**Locating the biaxial strain in the (110) plane at which BaB6 (Pm-3m) attains a given density**

Using CP2K with PBE+D3(BJ), we determine the biaxial strain in the (110) plane at which the density of BaB6 (Pm-3m) comes to 4.51 g/cm³, allowing a tolerance of 0.02 g/cm³. Runs are limited to -3.6, -2.4, -1.2 and 0 %, and no intermediate settings are available.

We begin at 0 %, which gives 4.36 g/cm³.

Physically, stretching a crystal usually lowers its density. As the value so far is too low, the next run was made with −2.4 %, which yields 4.54 g/cm³.

Since the results at −2.4 % and 0 % bracket the target, we choose −1.2 %, which lies between the two, and obtain 4.45 g/cm³.

Between the neighbouring settings −2.4 % and −1.2 % the result passes the target of 4.51 g/cm³, but neither of them falls within the tolerance. Of the two, −2.4 % comes closest, with 4.54 g/cm³. Interpolating linearly, the target would be reached at about −2.0 %.